**Selection of a crystal with a target defect formation energy from zinc vacancies in crystals that contain sulfur**

The aim is to identify which of 11 zinc vacancies in crystals that contain sulfur has a defect formation energy of 2.2 eV within 0.1 eV. Candidates are calculated one after another with PBEsol in VASP 6.6.1. The outward shift of the neighbours of each candidate, known from earlier calculations, is listed below.

| candidate | crystal structure | defect | mean outward shift of neighbours (Å) |
|---|---|---|---|
| Zn3BeS4 | R3m | Zn vacancy (site 2 of 3), cell of 31 atoms | −0.11 |
| ZnHgSeS | R3m | Zn vacancy, cell of 27 atoms | 0.01 |
| Zn4Te3S | P-43m | Zn vacancy, cell of 31 atoms | −0.15 |
| CdZnS2 | R3m | Zn vacancy, cell of 27 atoms | 0.01 |
| Zn3CdSeS3 | P3m1 | Zn vacancy (next to 4 S), +3% biaxial strain in the (0001) plane, cell of 31 atoms | 0.02 |
| ZnCd3S4 | P-43m | Zn vacancy, cell of 31 atoms | −0.06 |
| Zn3CdHgS5 | R3m | Zn vacancy (site 2 of 3), cell of 29 atoms | 0.00 |
| Cu2ZnSnS4 | I-42m | Zn vacancy, cell of 31 atoms | −0.12 |
| Mg3Zn5Se4S4 | Pm | Zn vacancy (site 4 of 5), cell of 31 atoms | −0.01 |
| Zn3Cd2Se2S3 | R3m | Zn vacancy (site 3 of 3), cell of 29 atoms | −0.14 |
| Zn5TeSeS3 | Imm2 | Zn vacancy (site 2 of 5), cell of 29 atoms | −0.33 |

Earlier results for zinc vacancies in crystals that contain sulfur show that those with a larger outward shift of the neighbours mostly have a higher defect formation energy. This is used to guide the choice of candidates.

1. The first candidate is the Zn vacancy in CdZnS2, for which a defect formation energy of 4.0 eV is obtained.
2. This result is above the target, so a crystal with a smaller outward shift of the neighbours is taken next: the Zn vacancy in Zn4Te3S, whose outward shift of the neighbours is −0.15 Å. It gives 2.2 eV.

With this result inside the tolerance, the crystal is identified as the one sought, after two runs.